Tuning the density of NbN (WC type) through the pressure

The question was which pressure brings the density of NbN (WC type) to 8.28 g/cm³, give or take 0.01 g/cm³. I answered it with PET-OMat-S runs in UPET. The calculations can only be done at 0, 4, 8 and 12 GPa, so those are the values to pick from.

The starting point was 8 GPa, which gave 8.19 g/cm³. So far the value is too low. Since pressure raises the density, the next setting should be 12 GPa. It gives 8.28 g/cm³. So 12 GPa does it, with 8.28 g/cm³. In total I needed two runs.